We searched 15 cadmium-doped crystals for one with a change in volume per atom of 2.70 %, within 0.10 %, computing the change in volume per atom of each candidate in turn with SevenNet-l3i5 in SevenNet 0.13.0.

Earlier calculations give the distance to the site's neighbours of each candidate, listed below.

| candidate | crystal structure | defect | mean distance to neighbours (Å) |
|---|---|---|---|
| Lu2MgS4 | spinel | Cd-doped, cell of 28 atoms | 2.5615 |
| ScAl2 | cubic Laves | Cd-doped, cell of 24 atoms | 2.7236 |
| ZnGeAs2 | I-42d | Cd-doped, cell of 32 atoms | 2.6318 |
| InSb | zinc blende | Cd-doped, cell of 32 atoms | 2.8385 |
| GaInSb2 | P-4m2 | Cd-doped, cell of 32 atoms | 2.8331 |
| Cr4AlGaC2 | P-6m2 | Cd-doped, cell of 32 atoms | 2.8110 |
| NaScO2 | R-3m | Cd-doped, +4.5% biaxial strain in the (0001) plane, cell of 28 atoms | 2.5701 |
| AlInAs2 | P-4m2 | Cd-doped, cell of 32 atoms | 2.6638 |
| GaAlN2 | Pmn2_1 | Cd-doped, cell of 32 atoms | 2.2103 |
| AlGa2Sb3 | Cm | Cd-doped, cell of 24 atoms | 2.8132 |
| In2SbAs | R3m | Cd-doped, cell of 28 atoms | 2.7497 |
| CuBS2 | I-42d | Cd-doped, cell of 40 atoms | 2.4838 |
| InGaZnO4 | R3m | Cd-doped, cell of 28 atoms | 2.1865 |
| Hg5Te3Se2 | R3m | Cd-doped, cell of 30 atoms | 2.8488 |
| CaAgP | P-62m | Cd-doped, cell of 27 atoms | 3.0712 |

The choice is guided by earlier results for cadmium-doped crystals, in which a larger distance to the site's neighbours mostly came with a smaller change in volume per atom.

1. A first calculation for Cd-doped Cr4AlGaC2 yields a change in volume per atom of 1.42 %.
2. As this falls short of the target, we moved to Cd-doped Lu2MgS4, a crystal with a smaller distance to the site's neighbours (2.5615 Å), which gives 0.81 %.
3. With Cd-doped Lu2MgS4 the value moved the wrong way, so the distance to the site's neighbours is not the only factor at work, and we carried on with the remaining candidates. Since the result is too low, we chose Cd-doped InGaZnO4, whose distance to the site's neighbours is smaller at 2.1865 Å, and obtained 3.61 %.
4. The last two results, taken on a straight line, call for a distance to the site's neighbours near 2.3084 Å, and the best match remaining, Cd-doped GaAlN2 with 2.2103 Å, gives 2.66 %.

This is within the tolerance, so the crystal sought has been found after four runs.